The question is which biaxial strain in the (111) plane brings the minimum optical phonon frequency of Si (diamond) to 498 cm⁻¹, with a tolerance of 2 cm⁻¹. It is answered with PBEsol calculations in ABINIT 10.8.3. Results can be obtained for -2.4, -1.2, +1.2 and +2.4 %, and for no setting in between or beyond.

At −2.4 %, the first calculation gives 521 cm⁻¹. The first run used the setting at one end of the range. Its value was too high. Only settings on one side are left, so +1.2 % is next. It gives 497 cm⁻¹.

This is within the tolerance, and the search ends here. From interpolation between the calculated points, 498 cm⁻¹ corresponds to roughly +1.05 %.